We search 12 crystals of space group P3m1 that contain nitrogen for an elastic constant C13 of 155 GPa, allowing 5 GPa. The candidates are calculated one after another with PET-OMAD-S, using UPET 0.3.1. The formation energy of the candidates, from earlier calculations, is as follows.

| candidate | formation energy (eV/atom) |
|---|---|
| YScN2 | -1.792 |
| Al4Ga2As5N | -0.302 |
| Ta2V2CN | -0.768 |
| GaBPN | -0.480 |
| AlBPN | -0.804 |
| GaB3Sb2N2 | 0.378 |
| InBPN | -0.195 |
| TaV2WCN3 | -0.832 |
| Ga5BSb2N4 | -0.202 |
| AlGa2BN4 | -0.759 |
| Al5GaAs2N4 | -0.657 |
| CdSiN2 | -0.238 |

Among crystals of space group P3m1 that contain nitrogen, a higher formation energy mostly goes with a lower elastic constant C13, according to earlier results. We use this to choose the next candidate.

We begin with InBPN. Its elastic constant C13 comes out as 66 GPa. Too low. A lower formation energy should help, so the next candidate is TaV2WCN3, with a formation energy of -0.832 eV/atom. It gives 189 GPa. A straight line through the last two results puts the target at a formation energy of about -0.656 eV/atom. Among the remaining candidates, Al5GaAs2N4 comes nearest, with -0.657 eV/atom, and gives 83 GPa. The linear estimate from the last two results is a formation energy of about -0.776 eV/atom. Of the crystals left, Ta2V2CN, at -0.768 eV/atom, is nearest, and it gives 156 GPa. Since this result lies within the tolerance, this crystal is the one sought.